### Search over thickness of a hydrogen-capped film with (0001) faces for the wanted ionisation energy of Ge (P6_3/mmc)

We want the thickness of a hydrogen-capped film with (0001) faces at which the ionisation energy of Ge (P6_3/mmc) comes to 4.35 eV, give or take 0.02 eV, and we are finding it with r2SCAN in GPAW. For now, the set of settings we can run is limited to 6.6, 9.9, 13.2 and 16.5 Å.

We started at 9.9 Å and got 4.44 eV. That is too high, and one run doesn't tell us which way to go, so we tried 13.2 Å next. It gives 4.35 eV. With that inside the tolerance, we can stop. The search used two runs altogether.